Finding a desired density of states near the Fermi level among crystals that contain iron

We search 10 crystals that contain iron for a density of states near the Fermi level of 0.72 states/eV per atom. The tolerance is 0.03 states/eV per atom. Candidates are calculated one after the other with PBEsol in VASP 6.6.1.

The known mean atomic masses of the candidates are as follows.

```
candidate          mean atomic mass (u)
MnFe2 (P-3m1)                      55.5
FeCoPdIr (Pmmm)                   103.4
FePd2Rh (Heusler)                  92.9
FeB (I4_1/amd)                     33.3
Ba2VFeO6 (Pmm2)                    47.7
SrFeNO2 (P4/mmm)                   37.9
FeCuBr4 (Cmmm)                     73.2
FeNi3 (P2/m)                       58.0
GdScFe4 (F-43m)                    70.9
In2Fe4Co (R-3m)                    73.1
```

This trend holds for crystals that contain iron in earlier results: a higher mean atomic mass mostly means a higher density of states near the Fermi level. It guides the next choice.

A first calculation, for FeCuBr4, gives 0.78 states/eV per atom.

Since the value is too high, we try GdScFe4. Its mean atomic mass of 70.9 u is lower. The result is 0.99 states/eV per atom.

The value for GdScFe4 moved away from the target. Thus mean atomic mass is not the only factor. We go on. Since the value is too high, we try MnFe2. Its mean atomic mass of 55.5 u is lower. The result is 1.28 states/eV per atom.

For MnFe2, the value went the wrong way. The mean atomic mass alone does not decide the result. We continue. Since the value is too high, we try FeB. Its mean atomic mass of 33.3 u is lower. The result is 0.71 states/eV per atom.

It meets the target within the tolerance. The search ends after four runs.